Finding the biaxial strain in the (001) plane that gives CoSi (P2_13) the wanted in-plane stress

We want the biaxial strain in the (001) plane that brings the in-plane stress of CoSi (P2_13) to 3.395 GPa, allowing 0.300 GPa either way. Calculations with GFN1-xTB in tblite 0.8.0 settle this. The settings we can compute are limited to -1, -0.5, +0.5 and +1 %.

The starting point is −0.5 %, with a result of −1.769 GPa. So far the result is too low. We know that more stretching needs more tensile stress, and that points the search toward +0.5 %. The run with +0.5 % gave 1.676 GPa.

A linear estimate based on the last two runs gives about +1.00 %. The closest available choice is +1 %, which yields 3.253 GPa. That falls within the tolerance, which finishes the search after three runs.